We want to find the biaxial strain in the (001) plane at which Ta (bcc) has a density of 16.80 g/cm³, give or take 0.02 g/cm³. To find it, we run PBEsol in the unnamed plane-wave code. We can only run the calculation at a fixed set of settings, namely -1.5, -0.75, 0, +0.75 and +1.5 %.

We start at 0 % and get 17.01 g/cm³. The current value is too high. It is known that stretching a crystal usually lowers its density. Following that, the next setting is +0.75 %, with a result of 16.91 g/cm³. Using a straight line through the two latest runs, we'd expect the target at about +1.57 %. We run the nearest setting, +1.5 %, and get 16.80 g/cm³. So the result falls within the tolerance, and the search is finished after three runs.

To keep track, the table below lists every run so far in the order it was carried out.

| strain (%) | density (g/cm³) |
|---|---|
| 0 | 17.01 |
| 0.75 | 16.91 |
| 1.5 | 16.80 |